**The biaxial strain in the (001) plane at which Na3AlSeC (Ima2) reaches the wanted mean nearest-neighbour distance**

We looked for the biaxial strain in the (001) plane that brings the mean nearest-neighbour distance of Na3AlSeC (Ima2) to 2.427 Å, with a tolerance of 0.001 Å, using PBEsol in GPAW. Only the settings -2, -1, 0, +1 and +2 % were possible for the runs.

We started at −2 % and got 2.419 Å. Our current value is too low. From physics we expect that stretching a crystal usually moves its atoms apart. Following that, we chose 0 %, and it gave 2.429 Å. The runs at −2 % and 0 % enclose the target. At −1 %, between them, the result is 2.424 Å. The target of 2.427 Å lies between the results for −1 % and 0 %, which are neighbouring settings, but neither result is within the tolerance. The closest one is 0 % with 2.429 Å. A straight line between the two results would reach the target at about −0.4 %.